Among 8 crystals of space group R3m, we seek one whose minimum direct gap is 2.00 eV, to within 0.10 eV. Runs in SIESTA 5.4.2 with revPBE give the minimum direct gap candidate by candidate.

The table lists the mean nearest-neighbour distance of every candidate, taken from earlier calculations.

| candidate | mean nearest-neighbour distance (Å) |
|---|---|
| Zn5Te2Se2S | 2.508 |
| TiSi3O8 | 1.646 |
| LaCuNCl | 2.090 |
| HfSi3O8 | 1.656 |
| LaCuAsCl | 2.429 |
| ZrSi3O8 | 1.658 |
| LaCuSbCl | 2.529 |
| Si3GeO8 | 1.635 |

The choice follows a trend seen in earlier results for crystals of space group R3m. Those with a larger mean nearest-neighbour distance mostly have a smaller minimum direct gap.

The first calculation treats Zn5Te2Se2S and yields 0.61 eV.

That is too low, so the next candidate has a smaller mean nearest-neighbour distance: LaCuNCl, at 2.090 Å. It gives 2.32 eV.

That is too high, so the next candidate has a larger mean nearest-neighbour distance: LaCuAsCl, at 2.429 Å. It gives 2.02 eV.

This crystal meets the target of 2.00 eV. The search ends after three runs.